A target refractive index among crystals of three elements

Target: a refractive index of 3.30, give or take 0.07. Candidates: 16 crystals of three elements. Method: PBEsol in the unnamed code, one crystal per run.

Here is the minimum direct gap of each candidate, known from earlier calculations:

| candidate | structure | minimum direct gap (eV) |
|---|---|---|
| Cs2PdC2 | P-3m1 | 1.7 |
| HfTiO4 | I4_1/a | 3.4 |
| Al2CdTe4 | P-42m | 1.5 |
| MgCd3S4 | I-42m | 1.6 |
| Al3Ga2As5 | C2 | 1.3 |
| ThTi2O6 | C2/m | 3.3 |
| HfSnO4 | F-43m | 3.8 |
| VCu3S4 | P-43m | 1.4 |
| HfGeO4 | F-43m | 4.6 |
| BaMgC4 | Cmmm | 2.2 |
| CaMg2Sb2 | P-3m1 | 1.4 |
| InHO2 | Pmn2_1 | 2.0 |
| Y2C3N6 | C2/m | 2.6 |
| YAlO3 | R-3c | 5.1 |
| CaTeO4 | Cmcm | 2.5 |
| NbGaF6 | R-3 | 3.3 |

The choice is guided by earlier results for crystals of three elements, in which a larger minimum direct gap mostly meant a lower refractive index.

The first crystal calculated is BaMgC4. Result: 1.91. The value falls short. A smaller minimum direct gap should help, so Al3Ga2As5, at 1.3 eV. It gives 3.31. That settles it. This crystal is the one looked for.